Which of 8 point defects in crystals that contain selenium has a defect formation energy of 2.713 eV, within 0.100 eV? I calculate the defect formation energy with LDA in Quantum ESPRESSO, one candidate at a time.

The outward shift of the neighbours of each candidate is known from earlier calculations and is listed below.

\begin{tabular}{lrrr}
\hline
candidate & crystal structure & defect & mean outward shift of neighbours (Å) \\
\hline
NbSe2 & – & Nb vacancy, sheet, cell of 35 atoms & 0.0 \\
MoSeS & P6\_3mc & Se vacancy, cell of 23 atoms & 0.0 \\
Sn2Pb3TeSe4 & I4mm & Pb vacancy (next to 5 Se and 1 Te), cell of 29 atoms & 0.0 \\
Cd2SeS & Pmn2\_1 & Se-on-S antisite, cell of 32 atoms & 0.1 \\
Zn4SeS3 & P3m1 & Zn vacancy (site 4 of 4), cell of 31 atoms & -0.1 \\
MoTeSe & P-3m1 & Te-on-Se antisite, +1.2\% biaxial strain in the (0001) plane, cell of 24 atoms & 0.1 \\
CdHgSeS & P3m1 & Hg vacancy, cell of 35 atoms & -0.3 \\
Sn6Te2SeS3 & C2/m & Se-on-S antisite (site 2 of 2), cell of 24 atoms & 0.1 \\
\hline
\end{tabular}

Earlier results for point defects in crystals that contain selenium show that those with a larger outward shift of the neighbours mostly have a smaller value of defect formation energy. I use this to choose the next candidate. For the Se-on-S antisite in Sn6Te2SeS3, the first candidate, the defect formation energy comes out as 0.239 eV. Since this falls short, the next candidate should have a smaller outward shift of the neighbours. I choose the Zn vacancy in Zn4SeS3, at -0.1 Å, and get 3.880 eV. Above the target. A crystal with a larger outward shift of the neighbours comes next, the Nb vacancy in NbSe2 with 0.0 Å, giving 2.676 eV. The result lies within the tolerance, so this crystal is the one sought.